I want the share of In replaced by Al that brings the Young's modulus of GaInSb2 (Cm) to 63.3 GPa, within 0.4 GPa, and I find it through MACE-MPA-0 calculations in MACE 0.3.16. In this workflow I am limited to the settings 25, 50, 75 and 100 %.

At 100 %, the first calculation yields 66.2 GPa.

Because the first run, at the end of the range, gave a value that was too high, I could only move in one direction. I chose 75 % and obtained 63.2 GPa.

That is within the tolerance, so the search stops here.

If I interpolate between the runs, exactly 63.3 GPa corresponds to roughly 75.8 %.